Finding the pressure that gives MgZnO2 (Cm) a target lattice parameter a

Using PBEsol in the unnamed code, the pressure was adjusted from run to run to bring the lattice parameter a of MgZnO2 (Cm) to 11.501 Å, within 0.020 Å. The available settings are limited to 0, 3, 6 and 12 GPa.

Run 1 is at 0 GPa and gives 11.700 Å. It is known that pressure usually shortens the lattice parameters. As the value at this point was too high, 6 GPa was chosen next and returned 11.493 Å. That lies close enough to 11.501 Å, and the search stops after two runs.